Finding the biaxial strain in the (100) plane that gives SnO2 (rutile) a chosen density

The question is which biaxial strain in the (100) plane gives SnO2 (rutile) a density of 6.75 g/cm³, with a tolerance of 0.01 g/cm³. Runs with PBEsol in SIESTA 5.4.2 settle it. We can run the calculation only at -3.6, -2.4, -1.2 and 0 %.

We begin at 0 % and obtain 6.69 g/cm³.

The value so far is too low. Since stretching a crystal usually lowers its density, the next run moves to -1.2 %, which gives 6.74 g/cm³.

Here the result reaches the target of 6.75 g/cm³ within the tolerance, and the search ends.